Using LDA in CP2K, I looked for the biaxial strain in its plane at which the mean nearest-neighbour distance of GeSeS (single layer) equals 2.415 Å to within 0.003 Å. Only the following settings could be computed: -3, -1.5, 0, +1.5 and +3 %.

My first run, at 0 %, gives 2.445 Å. So far the value was too high. It is well established that stretching a crystal usually moves its atoms apart, so the next setting to try was -1.5 %, and it gave 2.433 Å. Fitting a straight line to the last two runs points to about -3.7 %. The nearest setting, -3 %, gives 2.415 Å. That is close enough to the target of 2.415 Å, so the search ends after three runs.